Among 14 crystals that contain cadmium, I searched for the one whose volume per atom is 28.5 Å³, with a tolerance of 0.8 Å³. I calculated the volume per atom for each candidate in turn using PBE+D3 in CP2K. The candidates and their known mean atomic mass are given in the following table.

```
candidate,mean atomic mass (u)
Cd3P2 (Pn-3m),80
Cd4SeS3 (P-43m),78
Zn2CdSe3 (P3m1),80
Cd2HgS3 (P3m1),87
Cd4Se3S (P-43m),90
MgCdSe2 (I-42d),74
Cd3Te2Se (Imm2),112
Na2CdCl4 (Pbam),43
In2CdGeO6 (R3),51
Cd4SiSnO8 (F-43m),52
HgCdTe2 (P-4m2),142
CdS (wurtzite),72
Cd2CuSnO4 (P4mm),59
CdSe (wurtzite),96
```

Since earlier results for crystals that contain cadmium show that a higher mean atomic mass mostly means a larger volume per atom, I used the mean atomic mass to decide where to look next.

My first calculation was for HgCdTe2, with a result of 35.5 Å³. This was too high, so I chose a crystal with a lower mean atomic mass next: Cd3Te2Se, whose mean atomic mass is 112 u. It gave 32.9 Å³. Using the last two results for a linear estimate, I expected the target at a mean atomic mass of about 61 u. Among the remaining crystals, Cd2CuSnO4 with 59 u was the nearest, and its result was 14.8 Å³. I drew a straight line through my last two results, which reaches the target at a mean atomic mass of roughly 99 u. I therefore chose CdSe, whose mean atomic mass is 96 u, and got 28.9 Å³. I found that CdSe reaches 28.9 Å³, which meets the target, so the search ended here after four runs.